# Finding the strain along [0001] under uniaxial stress that gives RhPb (P6/mmm) a chosen density

Problem: find the strain along [0001] under uniaxial stress for which the calculated density of RhPb (P6/mmm) lies within 0.007 g/cm³ of 12.475 g/cm³. Method: PBEsol, in ABINIT. Only the following settings are available for runs: 0, +0.5, +1 and +1.5 %.

A first calculation at 0 % yields 12.490 g/cm³. The value so far is too high. Since stretching a crystal usually lowers its density, the next setting should be +1 %. The run at +1 % gives 12.425 g/cm³. We now know the target lies between 0 % and +1 %. So we choose +0.5 % and obtain 12.456 g/cm³. No setting meets the target of 12.475 g/cm³. Its value lies between the results for the neighbouring settings 0 % and +0.5 %, but both miss the tolerance. The nearer one is 0 %, which gives 12.490 g/cm³. Interpolating linearly between them, the target would be reached at about +0.22 %.